The question addressed here is which share of Zn replaced by Cd gives ZnTe (zinc blende) a density of 6.017 g/cm³, with a tolerance of 0.002 g/cm³. The answer is obtained from LDA calculations in VASP. Calculations are available only at the following settings: 0, 25, 50, 75 and 100 %.

Starting at 0 %, the value obtained is 5.916 g/cm³. With the first run placed at the limit of the range and its value below the target, the choice of direction is fixed. The workflow proceeds to 50 %, for which the result is 5.993 g/cm³. A straight line through the last two runs reaches the target at about 66 %. The nearest available setting is 75 %, which gives 6.013 g/cm³. Since the previous step moved toward the target without reaching it, the setting is advanced to 100 %, where the result is 6.018 g/cm³. This result is within the tolerance, and the search ends after four runs. By interpolation between the runs, exactly 6.017 g/cm³ corresponds to a setting of approximately 95.0 %.